This section looks for the biaxial strain in the (0001) plane that gives ZrPCl (P3m1) a density of 4.044 g/cm³, within 0.010 g/cm³. All runs use LDA in CP2K 2026.2. Calculations are available only at -2.4, -1.2, 0, +1.2 and +2.4 %.

At -2.4 %, the first run gives 4.121 g/cm³. A result that is too high calls for a change of setting. The change is chosen because stretching a crystal usually lowers its density. -1.2 % is taken next. It yields 4.043 g/cm³.

The target of 4.044 g/cm³ is reached within the tolerance. The search ends after two runs. Interpolation between the runs puts exactly 4.044 g/cm³ at about -1.22 %.